We calculate the ionisation energy of 8 films with (110) faces one by one with PW91 in SIESTA 5.4.2 until one reaches 5.069 eV within 0.070 eV. We use crystal structures that were relaxed beforehand with PBEsol.

The table below collects the band gap of every candidate from earlier calculations.

```json
[
  {"candidate": "Si4AsN3O2(110)", "crystal structure": "–", "film": "9 Å, As at the surface", "band gap (eV)": 0.9},
  {"candidate": "TiTaO4(110)", "crystal structure": "I4_1md", "film": "9.5 Å", "band gap (eV)": 0.2},
  {"candidate": "Al5B2N7(110)", "crystal structure": "–", "film": "11 Å, B at the surface", "band gap (eV)": 1.2},
  {"candidate": "Sn2SeS3(110)", "crystal structure": "Imm2", "film": "15.7 Å", "band gap (eV)": 0.5},
  {"candidate": "ZrTiO4(110)", "crystal structure": "C2/m", "film": "7.3 Å", "band gap (eV)": 3.4},
  {"candidate": "Si2N2O(110)", "crystal structure": "–", "film": "9 Å, N at the surface", "band gap (eV)": 3.6},
  {"candidate": "CdGeAs2(110)", "crystal structure": "I-42d", "film": "4.2 Å", "band gap (eV)": 1.0},
  {"candidate": "Si4PN3O2(110)", "crystal structure": "–", "film": "9 Å, P at the surface", "band gap (eV)": 1.9}
]
```

The choice follows a trend from earlier results for films with (110) faces: where the band gap is larger, the ionisation energy is mostly higher as well.

1. The search starts at Al5B2N7(110), whose ionisation energy is 6.489 eV.
2. This is too high, so we turn to a crystal with a smaller band gap: TiTaO4(110), with 0.2 eV, which gives 4.607 eV.
3. A straight line through the last two results puts the target at a band gap of about 0.4 eV. Of the remaining candidates, Sn2SeS3(110) comes closest, with 0.5 eV, and gives 5.722 eV.

None of the untried candidates has a band gap between 0.2 eV and 0.5 eV, the range in which the results so far and the search rule place the wanted crystal. The search therefore ends after three runs without finding it. The closest value belongs to TiTaO4(110), at 4.607 eV.